The aim is to find the biaxial strain in the (001) plane at which HfTi2Ni2Si3 (Pm) has a volume per atom of 15.000 Å³, to within 0.020 Å³. I use PET-OMat-S in UPET 0.3.1. I can run calculations only at the following settings: 0, +1, +2 and +3 %.

Starting at +2 %, I get 14.908 Å³. The value so far is too low. Since stretching a crystal usually gives it more volume, I moved to +3 %, which gives 15.009 Å³. That is within the tolerance, so the search ends here.